### A worked example: strain along [001] under uniaxial stress and the volume per atom of Ni3P (I-4)

The task is to find the strain along [001] under uniaxial stress at which Ni3P (I-4) has a volume per atom of 10.94 Å³. A result within 0.01 Å³ counts. We use MACE-MPA-0 in MACE 0.3.16. We can only run the calculation at a fixed set of settings. These are -2.4, -1.2, 0, +1.2 and +2.4 %.

We begin with a run at -2.4 %. It returns 10.91 Å³. So far the value is too low. Since stretching a crystal usually gives it more volume, the search moves to 0 %. That run gives 10.97 Å³. Draw a straight line through the last two runs. It reaches the target at about -1.2 %. The nearest available setting is -1.2 %. It gives 10.94 Å³. This is close enough to the target of 10.94 Å³. We stop here.